# The minimum direct gap of crystals of space group P3m1: a targeted search

The question is which of 10 crystals of space group P3m1 has a minimum direct gap of 0.5 eV, within 0.1 eV. We calculate the minimum direct gap for one candidate at a time, with PBEsol in VASP 6.6.1. Earlier calculations already give the volume per atom for every candidate. These values are collected in the following table.

<table>
<tr><th>candidate</th><th>volume per atom (Å³)</th></tr>
<tr><td>BeHgS2</td><td>19.202</td></tr>
<tr><td>B3AsP2</td><td>12.232</td></tr>
<tr><td>Cd3HgTe4</td><td>34.333</td></tr>
<tr><td>Cd5HgTe6</td><td>34.306</td></tr>
<tr><td>BeCdNCl</td><td>17.185</td></tr>
<tr><td>MgCd2Hg3S6</td><td>24.765</td></tr>
<tr><td>SrZrCO</td><td>18.603</td></tr>
<tr><td>Al4SbAs3</td><td>24.436</td></tr>
<tr><td>Mg3Te2S</td><td>29.438</td></tr>
<tr><td>BeCd2SeS2</td><td>22.138</td></tr>
</table>

Earlier results for crystals of space group P3m1 show that those with a larger volume per atom mostly have a smaller minimum direct gap. This guides the choice of the next candidate.

We begin with BeCd2SeS2. Result: 0.9 eV.

The value exceeds the target. A candidate with a larger volume per atom is MgCd2Hg3S6 (24.765 Å³), and its result is 0.2 eV.

A straight line through the last two results puts the target at a volume per atom of about 23.639 Å³. Of the remaining candidates, Al4SbAs3 (24.436 Å³) comes nearest. It gives 0.5 eV.

This value matches the target of 0.5 eV, so the crystal is the one sought, and we stop here.